# Selecting among films with (001) faces by electron affinity

Which of 12 films with (001) faces has an electron affinity of 3.965 eV, within 0.100 eV? The electron affinity is calculated for one candidate at a time with PBE in GPAW. A separate relaxation with PBEsol supplied the crystal structures. The table below lists the band gap of each candidate, as known from earlier calculations.

| candidate | crystal structure | film | band gap (eV) |
|---|---|---|---|
| SnF2(001) | P4_12_12 | 6.1 Å | 2.9 |
| AgAsO2(001) | C2 | 18.9 Å | 2.3 |
| LiInO2(001) | I4_1/amd | 4.6 Å | 0.8 |
| NaZnF3(001) | Pnma | 10.8 Å | 3.8 |
| Os3Se4S2(001) | – | 9 Å, S at the surface | 0.3 |
| MgNb2O5(001) | Cmcm | 4.9 Å | 1.2 |
| ZrHfO4(001) | P2_1 | 10.5 Å | 2.2 |
| BaO(001) | rock salt | 11.2 Å | 2.0 |
| Sc2InN3(001) | – | 10 Å, Sc at the surface | 0.7 |
| NaPF6(001) | Fm-3m | 11.7 Å | 6.9 |
| PbTe(001) | rock salt | 9.6 Å | 0.8 |
| Si(001) | C2/m | 20.4 Å, H-capped | 0.7 |

Among films with (001) faces, a larger band gap has in earlier results mostly gone together with a smaller electron affinity. The search draws on this tendency. Starting with NaPF6(001), we obtain 2.189 eV. Too low a result points to a crystal with a smaller band gap. The choice is NaZnF3(001), with 3.8 eV. It yields 3.404 eV. The last two results define a straight line. It reaches the target at a band gap of roughly 2.4 eV, so AgAsO2(001), at 2.3 eV, is next. Its value is 2.786 eV. Against the rule of thumb, AgAsO2(001) lies further from the target than before. The band gap is therefore not the only influence. The search goes on. The next candidate, Os3Se4S2(001), has a smaller band gap of 0.3 eV, since the last result was too low. It gives 4.643 eV. The next candidate, MgNb2O5(001), has a larger band gap of 1.2 eV, since the last result was too high. It gives 4.017 eV. This meets the target of 3.965 eV within the tolerance. The crystal sought has been found after five runs.